The task is to find, among 8 crystals that contain germanium, one with a band gap of 1.54 eV ± 0.04 eV. Candidates are calculated one by one with G0W0@r2SCAN in VASP. All calculations start from structures relaxed with r2SCAN+rVV10.

The candidates and their known mean atomic mass are as follows:

```
candidate  structure  mean atomic mass (u)
In2Ge2O5       P-3m1                 50.54
Ge2TeSe       Pmn2_1                 87.96
GeSe            Pnma                 75.80
GeBiSbTe4         Pm                130.54
Ge4Te3Se      Pmc2_1                 94.04
Ge2Bi2Se5      P-3m1                106.45
GeBi2Se4         R3m                115.21
Sc2Ge2O5       P-3m1                 35.02
```

The candidates are crystals that contain germanium. In earlier results for such crystals, a higher mean atomic mass mostly went with a smaller band gap. This rule guides the search. GeBi2Se4 goes first and gives 0.44 eV. That is too low. The next candidate has a lower mean atomic mass. It is Sc2Ge2O5, at 35.02 u, and it gives 1.56 eV. This crystal is the one sought. No further candidates need checking.